The task: find, among 10 crystals that contain magnesium, one with a band gap of 3.341 eV, to within 0.200 eV. Each candidate is calculated separately with MS0 in VASP. The table lists the volume per atom for each candidate. These values come from earlier calculations.

| candidate | volume per atom (Å³) |
|---|---|
| Mg3Zn2O5 (R-3m) | 9.5 |
| Ba3MgO (Pm-3m) | 35.0 |
| MgCdGe (half-Heusler) | 22.0 |
| Mg2Zn2TeS3 (P3m1) | 23.5 |
| Mg3Cd2O5 (R-3m) | 10.9 |
| Na2MgSnSe3S (Cm) | 28.8 |
| MgHfO3 (R-3) | 11.3 |
| MgSc3O (Pm-3m) | 18.2 |
| MgZn2S3 (R3m) | 20.7 |
| MgTiO3 (R-3) | 10.3 |

For crystals that contain magnesium, a larger volume per atom mostly means a smaller band gap. We use this to choose the next candidate.

The first candidate is Na2MgSnSe3S. Its band gap comes out at 1.596 eV.

This is too low. So the next crystal should have a smaller volume per atom. We take MgZn2S3, with volume per atom 20.7 Å³. It gives 3.023 eV.

A straight line through the last two results puts the target at a volume per atom of about 18.9 Å³. Of the remaining candidates, MgSc3O comes nearest (18.2 Å³). It gives 0.000 eV.

This is further from the target, not closer. So volume per atom does not explain everything. The search continues after MgSc3O. Since the result is too low, we choose a crystal with a smaller volume per atom. This is Mg3Zn2O5, at 9.5 Å³. Its result is 3.396 eV.

The result is within the tolerance of the target. We have found the crystal.